Mean nearest-neighbour distance across crystals of space group Pmmn that contain carbon: a search for a target value

Among 13 crystals of space group Pmmn that contain carbon, we look for a mean nearest-neighbour distance of 2.343 Å within 0.030 Å, computing each candidate with r2SCAN in VASP.

We start from the mean atomic mass, which is known for all candidates:

| candidate | mean atomic mass (u) |
|---|---|
| Ti2SiC | 34 |
| ScTaC2 | 62 |
| ZrTiC2 | 41 |
| ZrHfC2 | 73 |
| Ti2CN | 30 |
| NaCN | 16 |
| Zr2SiC | 56 |
| TaNbC2 | 74 |
| Zr2CN | 52 |
| RuC2 | 42 |
| NaPC | 22 |
| Nb2SiC | 56 |
| Hf2SiC | 99 |

Earlier results for crystals of space group Pmmn that contain carbon show that those with a higher mean atomic mass mostly have a larger mean nearest-neighbour distance. This guides the choice of the next candidate.

For Nb2SiC, the first candidate, we obtain a mean nearest-neighbour distance of 2.247 Å. This is too low, so we take a crystal with a higher mean atomic mass next: ScTaC2, whose mean atomic mass is 62 u. It gives 2.221 Å. The result for ScTaC2 moves away from the target, against the rule of thumb. The mean atomic mass is not all that counts. We continue the search. Since the result is too low, we go to a higher mean atomic mass: ZrHfC2, at 73 u, gives 2.325 Å. This crystal is the one the search looks for, and the search ends after three runs.